Question: at which strain along the line at right angles to a shortest lattice vector under uniaxial stress does the electron affinity of GeSnS2 (single layer) reach 3.543 eV, within 0.006 eV? We answer this with HSE06@PBE calculations in GPAW 26.7.0. Structure relaxation was done separately, with rev-vdW-DF2. Runs can be done at -1.5, -0.75, 0, +0.75 and +1.5 % and nowhere else. Any answer has to come from one of these settings.

At -0.75 %, the first calculation gives 3.578 eV. This is too high. One run does not show which way to go, so we try 0 % next. It gives 3.612 eV.

A linear estimate from the last two points puts the target near -1.52 %. We run -1.5 %, the closest setting. It gives 3.541 eV. That is close enough to 3.543 eV. We stop after three runs.